This section searches 9 crystals of space group Pmm2 that contain tin for a volume per atom of 17.895 Å³, with a tolerance of 0.100 Å³. We compute the volume per atom of one candidate after another with SevenNet-l3i5 in SevenNet.

For every candidate the mean atomic mass is already known. The table gives it.

```
candidate,mean atomic mass (u)
NiAg2Sn,98
Ni3Pd3Sn2,92
InNi6SnBiSb,92
TiGe2SnO6,41
Ni2Cu3AgSn2,82
Zn3Pt3SnSb,128
Hf3SnO8,65
CuAg2Sn,99
SiGe2Sn,73
```

The choice of candidates draws on earlier results for crystals of space group Pmm2 that contain tin: within this group, a larger volume per atom mostly accompanies a higher mean atomic mass.

The first candidate is NiAg2Sn, and its volume per atom comes out as 17.148 Å³.

We are below the target and move to CuAg2Sn, whose mean atomic mass of 99 u is higher. This gives 17.916 Å³.

This is the crystal the search looks for, and the search ends after two runs.